### Screening crystals that contain sulfur for a target volume per atom

Among 10 crystals that contain sulfur, which reaches a volume per atom of 20.720 Å³ to within 0.400 Å³? VASP calculations with r2SCAN, one candidate at a time, will tell.

The table gives the known mean atomic mass of every candidate.

| candidate | structure | mean atomic mass (u) |
|---|---|---|
| VZnCu2S4 | I-4 | 46 |
| Sn4Te2SeS | P2/m | 105 |
| Zn2GaAgS4 | I-4 | 55 |
| ZnHg2S3 | I-4m2 | 94 |
| FeS | rock salt | 44 |
| ZnAlAsS | R3m | 50 |
| Hg3Te2S | P3m1 | 148 |
| ScAgTeS | I2_12_12_1 | 78 |
| ZnCu2PbS4 | I-4 | 66 |
| ZnAg2HgAs2S6 | P1 | 69 |

The mean atomic mass serves as a guide here, since earlier results for crystals that contain sulfur show that a higher mean atomic mass mostly comes with a larger volume per atom. The first candidate is ZnHg2S3, with a volume per atom of 23.749 Å³. The value exceeds the target, so the next candidate has a lower mean atomic mass. ScAgTeS, at 78 u, gives 28.644 Å³. With ScAgTeS the result moved the wrong way, which shows that the mean atomic mass does not account for everything. Since that is too high, VZnCu2S4, with a lower mean atomic mass of 46 u, is next. Result: 18.439 Å³. From the last two results, a linear estimate puts the target near a mean atomic mass of 53 u. The next candidate is therefore Zn2GaAgS4, with 55 u. It gives 20.474 Å³. The target is met by Zn2GaAgS4, at 20.474 Å³, found after four runs.